## The mean nearest-neighbour distance of Ti2N (I4_1/amd) as a function of biaxial strain in the (001) plane, with a search for a target value

Using GFN1-xTB in tblite, I searched for the biaxial strain in the (001) plane that gives Ti2N (I4_1/amd) a mean nearest-neighbour distance of 2.1167 Å, within 0.0040 Å. My calculations cover -2, -1, 0, +1 and +2 % and nothing else.

At 0 %, the first result is 2.0798 Å. So far the result is too low, and stretching a crystal usually moves its atoms apart. I therefore tried +1 % next and got 2.1006 Å. A straight line through the last two runs reaches the target at about +1.8 %. The nearest available setting is +2 %, which gives 2.1151 Å. With this, the search is done. The result is within the tolerance, and it took three runs.